**Finding the thickness of a film with (110) faces that sets the electron affinity of Sc3InN4 (P4/mmm)**

We ask at which thickness of a film with (110) faces the electron affinity of Sc3InN4 (P4/mmm) reaches 2.764 eV, within 0.010 eV. PBEsol calculations in Quantum ESPRESSO answer this. Calculations are available only at 4.5, 6.8, 9 and 11.3 Å.

The first run, at 4.5 Å, gives 2.743 eV.
The search began at an end of the available settings. That result falls short of the target. The next candidate is 9 Å, on the only side left. It yields 2.953 eV.
Since the target lies between the runs at 4.5 Å and 9 Å, we choose 6.8 Å. It gives 2.767 eV.
This value is close enough to 2.764 eV. The search is complete after three runs.